At which shear strain between [11-20] and [0001] does the mean nearest-neighbour distance of CrTe (NiAs type) reach 2.833 Å, within 0.001 Å? Calculations with PET-OMat-S in UPET answer this. Calculations can be run only at the settings 0, +0.75, +1.5 and +2.25 %, so the answer has to be taken from among these values.

The search starts at 0 %, with a result of 2.858 Å. The search began at the edge of the available settings, where the result came out too high. This leaves one direction open, and the run with +0.75 % gives 2.849 Å. Drawing a straight line through the two latest points puts the target at roughly +2.08 %. At +2.25 %, the nearest available setting, the result is 2.832 Å. Since this falls within the tolerance, the search is complete after three runs.